# Finding the thickness of a film with (11-20) faces at which In4SbAs3 (P3m1) reaches a given minimum direct gap

Search for the thickness of a film with (11-20) faces that brings the minimum direct gap of In4SbAs3 (P3m1) to 0.61 eV, within 0.05 eV, using PBE calculations in VASP 6.6.1. The available settings are 4.4, 6.7, 8.9 and 11.1 Å. No runs are possible between or beyond them.

Starting at 6.7 Å gives 0.91 eV. Result above target, direction not yet known. A further run at 4.4 Å gives 1.68 eV. The value moved the wrong way. Switched to the opposite side, 8.9 Å, which gives 0.90 eV. Still short of the target after the last step, so further in the same direction, to 11.1 Å. Result: 0.59 eV. Inside the tolerance, so search finished. Total: four runs.